My goal was a lattice parameter c of 4.064 Å for Ti4O5 (I4/m), within 0.004 Å, by adjusting the pressure. I did the calculations in tblite 0.8.0 at the GFN1-xTB level. The settings available to me are 0, 3, 6 and 12 GPa, and nothing in between.

At 0 GPa, the first result was 4.086 Å.

The last result was too high, and since pressure usually shortens the lattice parameters, 3 GPa was the sensible next setting. That run gave 4.066 Å. This is close enough to 4.064 Å, and the search ended with that run.